We want the share of I replaced by Cl at which MgI2 (CdI2 type) has a lattice parameter c of 6.81 Å. A deviation of up to 0.01 Å is acceptable. The calculations use rev-vdW-DF2 in VASP 6.6.1. Runs are available only at 0, 16.7, 83.3 and 100 %.

The search starts at 100 %, which gives 5.81 Å.

The first run used an extreme setting. Its value is too low. Only settings on one side remain. The next run uses 16.7 %. It gives 6.81 Å. This falls within the tolerance. No further runs are needed.